Finding the biaxial strain in the (0001) plane that gives LuYAl2O6 (P-3m1) a chosen minimum direct gap

The question now is at which biaxial strain in the (0001) plane the minimum direct gap of LuYAl2O6 (P-3m1) reaches 4.074 eV, to within 0.010 eV. I answer it with PBEsol calculations in ABINIT 10.8.3. For this question I work with the settings -3.6, -2.4, -1.2 and 0 % only, because those are the ones at which a run can be done.

To start, I take 0 % and get 3.876 eV.

My first run used a setting at one end of the range, and the value came out too low. That leaves settings on one side only, so I try −2.4 % next, which gives 4.014 eV.

The linear estimate from the last two runs is about −3.4 %. The nearest setting I can use is −3.6 %, and there I obtain 4.073 eV.

This is close enough to the target of 4.074 eV, and the search ends after three runs.